Search over biaxial strain in the (001) plane for a target volume per atom of Li2S (antifluorite)

I searched for the biaxial strain in the (001) plane that gave Li2S (antifluorite) a volume per atom of 15.323 Å³ within 0.050 Å³, calculating each setting with AM05 in VASP. The set of settings open to calculation was -2, -1, 0, +1 and +2 %, and nothing else.

Starting at 0 %, I got 15.425 Å³.

The result so far was too high, and stretching a crystal usually gives it more volume. That pointed to -1 % as the next setting, which gave 15.186 Å³. I stopped once it was clear that no setting would work. -1 % and 0 % are neighbours, and their results enclosed 15.323 Å³, but neither came within the tolerance. A straight line through the two results crosses the target at about -0.4 %. The closest actual result was 15.425 Å³, for 0 %.